For W3Mo2 (Fmmm), the strain along [001] under uniaxial stress that brings the uniaxial stress to 2.968 GPa within 0.500 GPa was sought through calculations with r2SCAN in VASP. The settings available for the runs are limited to -1.5, -0.75, +0.75 and +1.5 %.

Initially, a value of −2.783 GPa was obtained at −0.75 %.
Because more stretching needs more tensile stress, a value that is too low indicates on which side the next setting should lie. Accordingly, +1.5 % was tried, with a result of 5.244 GPa.
A straight line through the last two runs reaches the target at about +0.86 %. The nearest available setting, +0.75 %, gave 2.678 GPa.
This lies within the tolerance, and the search was ended after three runs.